### Biaxial strain in the (001) plane and the static permittivity of SiO2 (rutile)

Calculations with PBE in the unnamed plane-wave code show at which biaxial strain in the (001) plane the static permittivity of SiO2 (rutile) comes to 10.6, within 0.2. The calculations can be done at -2, -1, 0, +1 and +2 % only.

The search begins at 0 %, with a result of 11.8. This is too high. One run does not show which way to go. So a second run is made at -2 %. It gives 10.6. This matches the target within the tolerance, so the search ends after two runs.